In this exercise we look among 12 crystals that contain germanium for one with a mean nearest-neighbour distance of 2.6689 Å, within 0.0100 Å. The mean nearest-neighbour distance is calculated for one candidate at a time with HISS in the unnamed plane-wave code. To guide the choice, the table below lists the mean atomic mass of each candidate, which is already known.

```
candidate,structure,mean atomic mass (u)
FeCoRuGe,R-3m,72.1
Ni3Ge,Cu3Au type,62.2
ZnGeSb2,I-42d,95.4
Sc2FeGe2Sn4,I4/mmm,85.1
SiGe2Sn,P-4m2,73.0
V3Ge,Pm-3n,56.4
SiGePb6O2,P4/mmm,137.6
NiSiGe,P4/nmm,53.1
GeS2,I-42d,45.6
ZnGeSbP,I2_12_12_1,72.7
Ti4NiPt3Ge4,P-43m,93.8
ZrMnIrGe,F-43m,102.8
```

Since earlier results for crystals that contain germanium show that those with a higher mean atomic mass mostly have a larger mean nearest-neighbour distance, we let the mean atomic mass guide our choice.

Our first choice is FeCoRuGe. Its mean nearest-neighbour distance is 2.5257 Å. The result lies below the target. Following the rule of thumb, we pick a crystal whose mean atomic mass is higher, namely Ti4NiPt3Ge4 (93.8 u), and obtain 2.4776 Å. The result for Ti4NiPt3Ge4 moved away from the target, against the rule of thumb, so the mean atomic mass is not all that counts. We continue the search. Because the value is below the target, we look for a higher mean atomic mass and take SiGePb6O2 (137.6 u). Its result is 2.6741 Å. The search among the crystals is complete, since this one meets the target of 2.6689 Å.